Setting the lattice parameter c of TlAuPd2 (P4_2/mmc) by adjusting the pressure

We want the pressure at which TlAuPd2 (P4_2/mmc) has a lattice parameter c of 6.027 Å, give or take 0.003 Å, and find it with PBEsol in GPAW. We can run calculations at 0, 2, 4 and 6 GPa and at no other settings.

The search begins with a run at 0 GPa, giving 6.061 Å.

As pressure usually shortens the lattice parameters, and the result so far is too high, 2 GPa is tried next. It yields 6.043 Å.

A straight line through the last two runs reaches the target at about 3.8 GPa. The nearest available setting is 4 GPa, which gives 6.025 Å.

This meets the target of 6.027 Å within the tolerance, so no further runs are needed.